Calculations with PBEsol in VASP are used to determine the biaxial strain in the (10-10) plane at which Al2O3 (R-3c) reaches a density of 3.914 g/cm³, allowing a deviation of 0.006 g/cm³. Calculations are available only at 0, +0.75, +1.5 and +2.25 %, so the answer can be given only in terms of these settings.

The search begins at 0 %, where the calculation yields 3.954 g/cm³. The present value is too high. Given that stretching a crystal usually lowers its density, the appropriate step is towards +1.5 %, and the run at that setting returned 3.871 g/cm³. A straight line through the last two runs reaches the target at about +0.72 %. The nearest available setting is +0.75 %, which gives 3.912 g/cm³. No further calculation is required, as this result already lies within the tolerance.